Which biaxial strain in the (0001) plane gives WMoSe2S2 (P3m1) a strain normal to the plane of −0.361 %, within 0.040 %? We find out by calculation with PBE+D3(BJ) in GPAW. Runs are available only at -1, -0.5, +0.5 and +1 %.

The starting point is +0.5 %. There the value is −0.167 %.

So far the value is too high. We know that a crystal that is stretched in a plane usually gets thinner across it. The search therefore moves to +1 %. The result is −0.344 %.

This falls within the tolerance. No further runs are needed.